We ask at which pressure the lattice parameter c of Ti8CN3 (P2/m) reaches 9.6761 Å, within 0.0080 Å, and answer this with PBEsol calculations in VASP. It should be kept in mind that the calculations were restricted to 0, 3, 6, 9 and 12 GPa.

A first calculation at 3 GPa gives a value of 9.7851 Å. The current value is too high, and the physics offers a clear guide here: pressure usually shortens the lattice parameters. Following this, the search turns to 9 GPa, where the value is 9.6977 Å. The change was in the right direction but too small, so we go on to 12 GPa and obtain 9.6586 Å. It is not possible to reach 9.6761 Å within the tolerance with the available settings. The two neighbouring settings 9 GPa and 12 GPa give results on either side of it, the closer being 12 GPa at 9.6586 Å. Taking a straight line between them, the target would correspond to about 10.7 GPa.